Finding the pressure that gives NaNO3 (R-3c) the wanted volume per atom

At what pressure does NaNO3 (R-3c) reach a volume per atom of 11.1 Å³, within 0.1 Å³? To find out, I run calculations with PBEsol in VASP. Runs are possible only at the following settings: 0, 2, 4, 6 and 8 GPa.

The first run, at 0 GPa, gives 12.4 Å³.

The value so far is too high. Since pressure lowers the volume per atom, the next run moves to 2 GPa, which gives 11.7 Å³.

From the last two runs, a linear estimate gives 3.7 GPa. The closest setting available is 4 GPa, and it gives 11.1 Å³.

That is close enough to the target of 11.1 Å³, and the search stops after three runs.

For reference, here are all of these runs in the order they were carried out.

\begin{tabular}{lr}
\hline
pressure (GPa) & volume per atom (Å³) \\
\hline
0 & 12.4 \\
2 & 11.7 \\
4 & 11.1 \\
\hline
\end{tabular}